In this example we search 10 crystals with the half-Heusler structure that contain tin for one with a band gap of 0.572 eV, within 0.040 eV. Each candidate's band gap is calculated in turn with PBEsol in CP2K 2026.2.

From earlier calculations we already know the mean nearest-neighbour distance of each candidate:

```
candidate	mean nearest-neighbour distance (Å)
MgCuSn	2.7067
MgAuSn	2.8108
TaCoSn	2.5690
NbCoSn	2.5748
HfNiSn	2.6343
InCuSn	2.7650
LiInSn	2.8183
MgAgSn	2.8308
ZrPdSn	2.7586
VCoSn	2.5039
```

In earlier results for crystals with the half-Heusler structure that contain tin, the mean nearest-neighbour distance and the band gap mostly move in opposite directions, with a larger mean nearest-neighbour distance going with a smaller band gap. This tells us which candidate to pick.

We begin with TaCoSn, which gives a band gap of 1.063 eV. Since the value is too high, we look for a larger mean nearest-neighbour distance. ZrPdSn has 2.7586 Å, and its result is 0.561 eV. This is within the tolerance, so this crystal is the one we were looking for.